Among 13 crystals of three elements, one with an electronic permittivity of 9.375, within 0.300, was sought by calculating candidates in sequence with the unnamed plane-wave code and PBE. The band gap of each candidate is known from earlier calculations and is listed in the following table.

\begin{tabular}{lrr}
\hline
candidate & structure & band gap (eV) \\
\hline
Rb2SnCl6 & Fm-3m & 2.53 \\
AgHF2 & R-3m & 1.70 \\
SnPbCl4 & Pmn2\_1 & 3.21 \\
Ti3Sn3N8 & P-6 & 1.48 \\
LiBiS2 & R-3m & 1.41 \\
Ca2BrCl3 & P-6m2 & 4.00 \\
ScAl3N4 & Pm-3m & 2.11 \\
Sc2InN3 & Immm & 1.16 \\
GeSn3F8 & C2 & 3.44 \\
InPbI3 & Cmcm & 1.93 \\
SrCa2F6 & I4/mmm & 6.91 \\
SrTiO3 & cubic perovskite & 1.84 \\
CaCd3F8 & Pm-3m & 3.48 \\
\hline
\end{tabular}

Earlier results for crystals of three elements show that those with a larger band gap mostly have a lower electronic permittivity, and I used this to guide the choice.

I began with CaCd3F8, which gave 2.686. This is too low, so I turned to a crystal with a smaller band gap: Sc2InN3, whose band gap is 1.16 eV. It gave 9.550. The calculation for Sc2InN3 gave 9.550, which meets the target of 9.375.